### Looking through crystals of space group Fm-3m for a given density of states near the Fermi level

Out of 14 crystals of space group Fm-3m, we look for one with a density of states near the Fermi level of 0.394 states/eV per atom, within 0.030 states/eV per atom, and compute the density of states near the Fermi level one candidate at a time with PBEsol in SIESTA.

The table below collects the volume per atom of each candidate, as earlier calculations give it.

| candidate | volume per atom (Å³) |
|---|---|
| Pt7Sn | 15.627 |
| Ba2ZrTaO6 | 14.064 |
| Na2PbClF6 | 20.367 |
| CaMg3 | 25.257 |
| Ba2HfTaO6 | 13.898 |
| Au7Sn | 17.844 |
| LaH3 | 10.441 |
| Cs2NaVCl6 | 26.696 |
| Li3Ge | 14.899 |
| Cs2PbClF6 | 22.011 |
| Ba2TiTaO6 | 13.070 |
| InAu3 | 18.301 |
| Li3In | 17.948 |
| K2TeBrF6 | 22.807 |

Earlier results for crystals of space group Fm-3m show that those with a larger volume per atom mostly have a higher density of states near the Fermi level. We use that to pick which candidate to try.

1. We try Ba2ZrTaO6 first and find 0.186 states/eV per atom.
2. Since we're below the target, we try Li3In, with its larger volume per atom of 17.948 Å³. It gives 0.393 states/eV per atom.

This crystal meets 0.394 states/eV per atom, and we need to look no further.